Here the search is over 15 crystals of space group P6_3/mcm for a density of 12.25 g/cm³, allowing 0.30 g/cm³. The calculations are done one at a time with PBEsol in VASP. The table below lists the mean atomic mass of each candidate, which is known in advance.

| candidate | mean atomic mass (u) |
|---|---|
| Zr5Sn3Se | 99.0 |
| Nb5As6 | 83.1 |
| Ta5P6 | 99.1 |
| Hf3Ta2Al3 | 122.3 |
| Na2CO3 | 17.7 |
| Zr5AuSn3 | 112.1 |
| V5Si3 | 42.4 |
| Y5Bi3 | 133.9 |
| Ca5Bi3 | 103.4 |
| Sr6GaN5 | 55.5 |
| Zr5Sb4 | 104.8 |
| Zr5Ge3 | 84.3 |
| Y5Ga3 | 81.7 |
| Ti3Nb2Al3 | 51.3 |
| Hf5Ga3 | 137.7 |

Earlier results for crystals of space group P6_3/mcm suggest that a higher mean atomic mass usually goes with a higher density, and we use that to guide the choice.

Starting with Zr5Sn3Se, the calculated density is 7.83 g/cm³.

Too low, so the next choice is Hf5Ga3, whose mean atomic mass is higher at 137.7 u. The result is 12.04 g/cm³.

So Hf5Ga3 is the answer, with 12.04 g/cm³. In total this needed two runs.